We search 11 crystals of three elements for a longitudinal speed of sound of 6.142 km/s, within 0.200 km/s. Candidates are calculated one by one with PBE in GPAW 26.7.0. Each candidate's mean nearest-neighbour distance, taken from earlier calculations:

```
candidate,structure,mean nearest-neighbour distance (Å)
HfSiO4,Cmmm,1.869
Na3BrCl2,P-6m2,2.892
Al2AsP,P3m1,2.415
TiTaW2,P4/mmm,2.784
AlNiCu2,P2/m,2.519
GaAlAs2,P3m1,2.488
Sc2PI3,P4/mmm,2.833
Al4PN3,P-43m,2.008
Mg2GeO4,P-3m1,1.879
ZnCd2Se3,P3m1,2.577
TiFeP,half-Heusler,2.381
```

Earlier results on crystals of three elements show mean nearest-neighbour distance and longitudinal speed of sound moving in opposite directions in most cases. So a larger mean nearest-neighbour distance points to a lower longitudinal speed of sound.

First comes ZnCd2Se3, with a result of 3.682 km/s.

The value is too low. Next comes Al4PN3, whose mean nearest-neighbour distance is smaller, at 2.008 Å. It gives 9.477 km/s.

A linear estimate from the last two points gives a mean nearest-neighbour distance of about 2.335 Å. Of those left, TiFeP comes nearest, with 2.381 Å. It gives 6.754 km/s.

With a straight line through the last two results, we expect the target near a mean nearest-neighbour distance of 2.465 Å. We take GaAlAs2 (2.488 Å) and get 5.207 km/s.

The last two results, joined by a straight line, point to a mean nearest-neighbour distance of about 2.423 Å. Nearest among the remaining crystals is Al2AsP, with 2.415 Å. Its result is 6.600 km/s.

The search ends without a match. By the results so far and the search rule, the wanted crystal should have a mean nearest-neighbour distance between 2.415 Å and 2.488 Å. No untried candidate lies in that range. The closest result was Al2AsP's, at 6.600 km/s.